Selection from crystals of space group P-3m1 by formation energy

Candidates: 11 crystals of space group P-3m1. Target: a formation energy of -1.59 eV/atom, within 0.05 eV/atom. Method PBE, code Quantum ESPRESSO, one candidate per run.

Candidates and their mean nearest-neighbour distance, from prior calculations:

```
candidate   mean nearest-neighbour distance (Å)
Al2GaN3                                  2.0637
ScGa3Cu4O8                               1.9071
Zr2TiSe6                                 2.6563
LaSc2N3                                  2.3580
Ti4Cr2CN                                 2.2589
Hf2TiN3                                  2.2159
Ga3Pt2                                   2.5552
Ni2PtSi6                                 2.3646
AlInCu2S4                                2.2407
HfAl2PbO6                                1.9455
HfNb2CN2                                 2.2159
```

Among crystals of space group P-3m1, a larger mean nearest-neighbour distance mostly goes with a higher formation energy, according to earlier results. The search uses this.

The search starts with Al2GaN3, which gives -0.78 eV/atom. The result exceeds the target. Next is a crystal with a smaller mean nearest-neighbour distance, ScGa3Cu4O8 (1.9071 Å), which gives -1.55 eV/atom. This is the crystal that was looked for, after two runs.